**Exercise: adjusting the share of Ti replaced by Nb to set the density of Ti3TaAl8 (Cm)**

For Ti3TaAl8 (Cm), which share of Ti replaced by Nb gives a density of 5.1 g/cm³, to within 0.1 g/cm³? Calculations with PBEsol, run in VASP 6.6.1, will tell us. Calculations are possible at 0, 33.3, 66.7 and 100 %, but not at any setting in between.

A first run at 66.7 % yields 5.5 g/cm³. The result is above the target. To find which way to go, we make a second run at 33.3 %, which gives 5.2 g/cm³. That is within the tolerance, so the search finishes after two runs.